For B2SbAs (R3m), the aim is to find the strain along [0001] under uniaxial stress at which the Poisson's ratio becomes 0.1809, within 0.0020. This was done with PBEsol, using Quantum ESPRESSO. Keep in mind that we can run it at -3, -1.5, 0, +1.5 and +3 %, and at no other setting.

At 0 %, the first calculation gave 0.1689. This is below the target, but a single run doesn't show which way to move. A second run at +3 % gave 0.1503.

Drawing a straight line through the last two results puts the target at roughly −1.9 %. The closest setting I could use was −1.5 %, and it gave 0.1775. The result moved towards the target but didn't reach it, so I went on to −3 %, which gave 0.1853. The closest result comes from −1.5 %, at 0.1775, and it still lies outside the tolerance. The target of 0.1809 sits between the results for −3 % and −1.5 %, two neighbouring settings, and a straight line between those results would reach it at about −2.2 %.